TiW (Cmmm): the strain along [010] under uniaxial stress that gives a uniaxial stress of 4.6 GPa within 0.4 GPa is sought. Each run uses PET-MAD-S 1.6 in UPET. We can compute at -3, -1.5, +1.5 and +3 %, and at no setting in between.

First run at +1.5 % gives 2.4 GPa. As more stretching needs more tensile stress, a value that is too low calls for a step toward +3 %. That run gives 4.8 GPa. This result is close enough to 4.6 GPa, and the search ends. An interpolation puts exactly 4.6 GPa at roughly +2.88 %.